Tuning the mean nearest-neighbour distance of AlB2AsP2 (P3m1) by strain along [0001] under uniaxial stress

For AlB2AsP2 (P3m1), the strain along [0001] under uniaxial stress that gives a mean nearest-neighbour distance of 2.0456 Å, within 0.0020 Å, is sought with PBE+D3 calculations in CP2K 2026.2. The search is limited to runs at -1.2, 0, +1.2 and +2.4 %.

The search starts at 0 % and gets 2.0350 Å.
So far the result is too low, and stretching a crystal usually moves its atoms apart. The search therefore moves to +2.4 %: 2.0564 Å.
A linear estimate from the last two runs puts the target near +1.2 %. The closest setting, +1.2 %, yields 2.0455 Å.
That meets the target of 2.0456 Å within tolerance. The search stops here, after three runs.